# Finding a target elastic constant C44 in crystals with the rock-salt structure

We search 9 crystals with the rock-salt structure for one with an elastic constant C44 of 26.3 GPa, within 2.0 GPa. Each candidate is calculated separately with MACE-MPA-0+D3(BJ) in MACE. Earlier calculations give the volume per atom of each candidate. They are listed below.

| candidate | volume per atom (Å³) |
|---|---|
| KF | 19.14 |
| BaSe | 35.94 |
| CaS | 22.49 |
| CaO | 13.70 |
| BaO | 21.29 |
| SrS | 26.84 |
| SrO | 17.10 |
| CsF | 27.37 |
| RbF | 22.42 |

We use a trend from earlier results for crystals with the rock-salt structure: where the volume per atom is larger, the elastic constant C44 is mostly lower.

1. First candidate: BaSe, with 17.9 GPa.
2. Since the result is too low, the next candidate has a smaller volume per atom: SrS, at 26.84 Å³, giving 27.1 GPa.

The result meets the target of 26.3 GPa, so this is our crystal.